## Search among films that contain niobium for a target ionisation energy

The aim is to find, among 14 films that contain niobium, one with an ionisation energy of 6.92 eV, within 0.10 eV. Candidates are calculated one at a time with PBEsol in VASP 6.6.1.

Earlier calculations give the mean nearest-neighbour distance for each candidate, as listed below.

```
candidate         crystal structure    film  mean nearest-neighbour distance (Å)
LaNbSi2O8(100)                I-4m2  10.3 Å                                1.730
NbInO4(001)                    P2/c  10.3 Å                                1.933
NbCuO3(11-20)                  R-3c   7.7 Å                                1.871
TaNbAg2O6(11-20)                R-3  10.9 Å                                1.959
NbVO5(010)                       Cm   7.4 Å                                1.738
NbNO(010)                    P2_1/c   7.5 Å                                1.950
NbCo2SbS2(100)               Pmn2_1   3.6 Å                                2.230
LuNbO4(110)                I4_1/amd   5.0 Å                                1.903
NbBO4(110)                 I4_1/amd   4.4 Å                                1.581
HfNb2O6(001)               P4_2/mnm   4.5 Å                                1.927
NbGaO4(110)                    C2/m  10.8 Å                                1.866
LiNbO3(11-20)                   R-3   5.2 Å                                1.886
TaNbO5(010)                  P2_1/m   9.6 Å                                1.884
Li2TaNbO6(010)                 Amm2  13.1 Å                                1.886
```

In earlier results for films that contain niobium, crystals with a larger mean nearest-neighbour distance mostly show a lower ionisation energy, and the candidates are chosen accordingly.

NbInO4(001) is the first candidate. Its ionisation energy is 6.78 eV. Too low. Next comes HfNb2O6(001), whose mean nearest-neighbour distance is smaller at 1.927 Å, and it gives 4.72 eV. With HfNb2O6(001), the result moved away from the target, against expectation from mean nearest-neighbour distance. Other factors play a part, and the search goes on. LaNbSi2O8(100) follows, as its mean nearest-neighbour distance of 1.730 Å is smaller and the last result was too low. The result is 6.97 eV. That value lies within the tolerance, and the search among crystals ends here after three runs.